To establish the biaxial strain in the (0001) plane that gives VB2 (P6/mmm) a mean nearest-neighbour distance of 1.8714 Å, within 0.0030 Å, a series of PBEsol calculations is run in Quantum ESPRESSO 7.5. Calculations are available only at -3, -2, -1 and 0 %.

Initially, a run is made at −3 %. It returns 1.8658 Å. So far the result is too low. It is known that stretching a crystal usually moves its atoms apart. The search therefore moves to −1 %, and the result there is 1.8934 Å. The target lies between the results at −3 % and −1 %, so the next run is made at −2 %, between the two. It gives 1.8795 Å. The results for −3 % and −2 %, two neighbouring settings, enclose the target of 1.8714 Å, and no setting between them is available. Neither result is within the tolerance. The closer one is −3 %, with 1.8658 Å, and a straight-line estimate reaches the target at about −2.6 %.